This memo describes a search among 10 crystals that contain titanium for one with a formation energy of -0.5132 eV/atom, within 0.1000 eV/atom. Candidates are calculated one by one with r2SCAN in the unnamed plane-wave code.

The table below lists the volume per atom of each candidate, as known from earlier calculations.

```
candidate   structure  volume per atom (Å³)
Ti6CN5           Cmmm                  9.58
HfTi               Cm                 19.89
Ti2GeSnO8        Pmmm                 10.58
TiNbSi2          Immm                 15.14
TiSiGeSnO8       Imm2                  9.87
Ce3TiO8          C2/m                 12.36
Ti2Ta3NbN6      P-6m2                 10.25
Ti3NbMn4         Fmmm                 13.29
BaTi2PbO6        Pmm2                 12.98
ZrTiV2Si4        Pmm2                 14.96
```

For crystals that contain titanium, earlier results indicate that the formation energy is mostly higher where the volume per atom is larger. This trend is used to select the next candidate. The first candidate is Ti2Ta3NbN6, whose formation energy comes out as -1.4637 eV/atom. The result lies below the target, so BaTi2PbO6 is taken next because of its larger volume per atom of 12.98 Å³. It gives -2.9765 eV/atom. Against the expected tendency, BaTi2PbO6 gives a result further from the target. The volume per atom evidently does not determine the outcome on its own, and the search proceeds. Since the result falls short of the target, the next candidate should have a larger volume per atom. This is HfTi (19.89 Å³), which gives 0.0414 eV/atom. Since the result exceeds the target, the next candidate should have a smaller volume per atom. This is TiNbSi2 (15.14 Å³), which gives -0.4612 eV/atom. This satisfies the target: TiNbSi2 gives -0.4612 eV/atom. The search ends here.